**Finding the strain along [100] under uniaxial stress that brings RbTiCuN2 (P-4m2) to a chosen uniaxial stress**

At which strain along [100] under uniaxial stress does the uniaxial stress of RbTiCuN2 (P-4m2) reach 3.03 GPa, within 0.40 GPa? Calculations with r2SCAN in VASP answer this. Each candidate setting must come from this list: -3, -1.5, +1.5 and +3 %.

We start at −1.5 % and obtain −2.22 GPa. The current value is too low. It is known that more stretching needs more tensile stress, so the search shifts to +3 % and finds 4.39 GPa. Fitting a straight line to the last two runs, we expect the target at about +2.1 %. The run at +1.5 %, the nearest setting, returns 2.21 GPa. Between +1.5 % and +3 %, which are adjacent settings, the result passes through 3.03 GPa somewhere, but neither setting lands close enough. +1.5 % gets nearest, at 2.21 GPa. A straight-line estimate places the crossing at about +2.1 %.